At which biaxial strain in the (0001) plane does Ge7Sn (R3) attain a volume per atom of 24.1 Å³ within 0.1 Å³? I address this question with PBE in GPAW. The settings available to me were 0, +1.2, +2.4 and +3.6 %, and I have no results in between.

I begin at +2.4 %, where I find 23.8 Å³.

At this point my result was too low. It is known that stretching a crystal usually gives it more volume, so the next setting I chose was +3.6 %, and it yielded 24.1 Å³. This is close enough to 24.1 Å³ to meet the tolerance, and I stopped there.